Screening crystals of space group R-3m for a target elastic constant C13

We searched among 10 crystals of space group R-3m for one with an elastic constant C13 of 79.66 GPa, within 0.90 GPa, calculating the elastic constant C13 with rigid-ion Morse in LAMMPS 22 Jul 2025 for one candidate at a time.

The candidates and their volume per atom, taken from earlier calculations, are summarised in the following table.

| candidate | volume per atom (Å³) |
|---|---|
| MgZn4O5 | 9.145 |
| Co2Ni3O5 | 9.328 |
| Mg4MnO5 | 9.796 |
| Zr4TiO10 | 10.818 |
| SrCa3O4 | 14.376 |
| CaZnO2 | 11.262 |
| Mg3ZnSn2O8 | 11.508 |
| Mg3ZnGe2O8 | 10.286 |
| Mg3ZnSi2O8 | 9.603 |
| Mg4Zn3O7 | 9.320 |

Earlier results for crystals of space group R-3m show that those with a larger volume per atom mostly have a lower elastic constant C13, and this trend guided the choice among the candidates.

For the first candidate, Mg4MnO5, we obtain an elastic constant C13 of 93.90 GPa.

This is above the target, so we turned to a crystal with a larger volume per atom, namely Zr4TiO10 (10.818 Å³), which gives 225.17 GPa.

Unexpectedly in light of the rule of thumb, Zr4TiO10 brings the value further from the target, implying that more than the volume per atom is involved. We then continued the search. As the value lies above the target, the search continued with SrCa3O4, which has a larger volume per atom of 14.376 Å³ and gives 79.86 GPa.

With agreement within the tolerance, this crystal is the one sought, found after three runs.